The question here is which biaxial strain in the (11-20) plane gives Sc2TiBiO6 (R3) a volume per atom of 12.845 Å³, within 0.020 Å³. It is answered by a series of MACE-MPA-0 calculations in MACE 0.3.16. Calculations are available only at the settings 0, +0.8, +1.6 and +2.4 %.

The search begins at 0 %, where the result is 12.745 Å³.

At this stage the value was too low. It is known that stretching a crystal usually gives it more volume. The search therefore turned to +0.8 %, and the result was 12.848 Å³.

The result falls within the tolerance, which ends the search after two runs.

Exactly 12.845 Å³ would correspond, by interpolation between the runs, to about +0.777 %.